### Finding the strain along [1-100] under uniaxial stress at which NiCu (R-3m) reaches a target volume per atom

Here is how I found the strain along [1-100] under uniaxial stress at which NiCu (R-3m) has a volume per atom of 10.77 Å³, to within 0.01 Å³. All runs were done with PET-MAD-S 1.6 in UPET 0.3.1. The settings open to us are -2.4, -1.6, -0.8 and 0 %, and no other values can be run.

I started at 0 % and got 10.80 Å³. The value so far was too high, and since stretching a crystal usually gives it more volume, the next setting had to lie on the side that corrects this. I chose -1.6 %, which gave 10.74 Å³. A linear estimate from the last two runs gives roughly -0.80 %, and since -0.8 % is the nearest available setting, I ran that and obtained 10.77 Å³. Since this lies within the tolerance, the search was complete after three runs.